Question: which of 16 crystals that contain gallium reaches a band gap of 1.173 eV, within 0.080 eV? I compute candidates one by one using HSE06 in PySCF 2.15.1. Structures had been relaxed with PBE prior to these runs.

Known values of the mean atomic mass for the candidates:

```
candidate          mean atomic mass (u)
AlGaIn2As2P2 (Pm)                    67
GaAs (wurtzite)                      72
GaInAsP (P3m1)                       73
GaInSb2 (P-4m2)                     107
Ga3SbAs2 (P3m1)                      80
Ga4SbAsP2 (P-42m)                    67
Al2GaInN4 (P3m1)                     37
GaTlTe2 (I4/mcm)                    132
Ga3As2P (P3m1)                       65
LiGaC (P6_3/mmc)                     30
GaIn2As3 (P3m1)                      87
AlGaCu2O4 (P-3m1)                    36
GaInAs2 (P-4m2)                      84
GaP (zinc blende)                    50
AlGa2Sb3 (P3m1)                      89
AlGa2As3 (P3m1)                      65
```

For crystals that contain gallium, earlier results show mean atomic mass and band gap mostly moving in opposite directions: a higher mean atomic mass usually means a smaller band gap. I pick candidates accordingly. Starting with AlGa2Sb3, I obtain 0.622 eV. Too low. I pick GaAs, with a lower mean atomic mass of 72 u, and get 0.759 eV. Below the target, so the next candidate should have a lower mean atomic mass. Ga3As2P, at 65 u, gives 1.186 eV. This is the crystal I was looking for, so the search ends here.